### Finding the biaxial strain in the (010) plane that gives Mg2ZnO3 (Immm) a chosen strain normal to the plane

For Mg2ZnO3 (Immm), the question is which biaxial strain in the (010) plane gives a strain normal to the plane of -1.542 % within 0.200 %. It is answered with PBE calculations, run in VASP. For this question the available settings are -2, -1, +1 and +2 %. No other values can be computed.

The search starts at +1 %, with a result of -0.824 %.

It is known that a crystal that is stretched in a plane usually gets thinner across it. As the value obtained so far is too high, the search moves to +2 %, and the result there is -1.601 %.

This is close enough to the target to fall within the tolerance, and the search finishes with two runs.